## Finding the pressure that gives KLuS2 (R-3m) a chosen density

The question is at which pressure the density of KLuS2 (R-3m) reaches 4.75 g/cm³. A tolerance of 0.01 g/cm³ is allowed. Calculations with r2SCAN in VASP answer it. Only the following settings can be computed: 0, 0.5, 1 and 2 GPa.

First run: at 0 GPa, the value is 4.67 g/cm³.

The value so far is too low. We know that pressure raises the density. The next setting is therefore 0.5 GPa. It gives 4.71 g/cm³.

A linear estimate puts the target at about 1.00 GPa. The closest setting we can use is 1 GPa. This yields 4.76 g/cm³.

This matches the target of 4.75 g/cm³ within the tolerance. The search ends after three runs.